## The volume per atom of SiSn3O8 (Cmmm) as a function of pressure

To establish the pressure that gives SiSn3O8 (Cmmm) a volume per atom of 10.73 Å³, within 0.04 Å³, a series of LDA calculations is run in SIESTA 5.4.2. Calculations are available only at 0, 5, 10, 15 and 20 GPa.

At 15 GPa, the starting point, the calculation gives 10.30 Å³. Because pressure lowers the volume per atom, a value that is too low points to 10 GPa as the next setting. This run gives 10.49 Å³.

The last two results, joined by a straight line, point to about 3.7 GPa. The nearest available setting is used, at 5 GPa, and gives 10.71 Å³. The result meets the target of 10.73 Å³ within the tolerance, so the search stops after three runs.